The aim is to find the strain along [100] under uniaxial stress that brings the minimum direct gap of Ba2SrTi3O9 (Pmm2) to 2.62 eV, within a tolerance of 0.01 eV. The calculations are carried out with r2SCAN in VASP 6.6.1. It should be recorded that runs were possible at -1, -0.5, 0, +0.5 and +1 % and at no other settings.

The initial run at 0 % returned 2.64 eV.
As the value is too high and the direction is not yet known, a second point was calculated at +1 %. The result was 2.60 eV.
The last two results, joined by a straight line, indicate roughly +0.50 %. At +0.5 %, the closest setting, the result was 2.62 eV.
This result falls within the accepted tolerance around the target of 2.62 eV. No further setting was tested.